Mean nearest-neighbour distance of Pd2Si (P6_3/mmc) as a function of pressure

The pressure at which the mean nearest-neighbour distance of Pd2Si (P6_3/mmc) equals 2.5071 Å, to within 0.0030 Å, is found by calculations in Quantum ESPRESSO with PBEsol. The set of settings for which results can be obtained is limited to 0, 5, 10, 15 and 20 GPa.

A first calculation at 10 GPa returns 2.4876 Å.

The value so far is too low. Since pressure usually brings the atoms closer together, the next run uses 0 GPa. It gives 2.5259 Å.

From the last two runs, a straight line puts the target near 4.9 GPa. Taking the closest setting, 5 GPa, gives 2.5058 Å.

With 2.5058 Å at 5 GPa, the condition is fulfilled after three runs.

For reference, the runs are tabulated here in the order in which they were carried out.

| pressure (GPa) | mean nearest-neighbour distance (Å) |
|---|---|
| 10 | 2.4876 |
| 0 | 2.5259 |
| 5 | 2.5058 |